The aim is to find, among 10 crystals of the Cu3Au type that contain palladium, a crystal whose volume per atom is 17.9 Å³ to within 0.2 Å³. Candidates are calculated one after another using PBEsol in the unnamed plane-wave code. Each candidate is listed below together with its known mean atomic mass.

| candidate | mean atomic mass (u) |
|---|---|
| Li3Pd | 31.8 |
| FePd3 | 93.8 |
| Ag3Pd | 107.5 |
| InPd3 | 108.5 |
| Au3Pd | 174.3 |
| Cd3Pd | 110.9 |
| Cu3Pd | 74.3 |
| Ni3Pd | 70.6 |
| Pd3Sn | 109.5 |
| ScPd3 | 91.1 |

For crystals of the Cu3Au type that contain palladium, previous results indicate that the volume per atom is mostly larger where the mean atomic mass is higher. The choice of candidates is guided accordingly.

Calculation begins with FePd3, which gives 14.0 Å³. Being too low, the last result points to a higher mean atomic mass. Cd3Pd, with 110.9 u, is calculated next and gives 18.0 Å³. This crystal therefore meets the requirement, and the search concludes after two runs.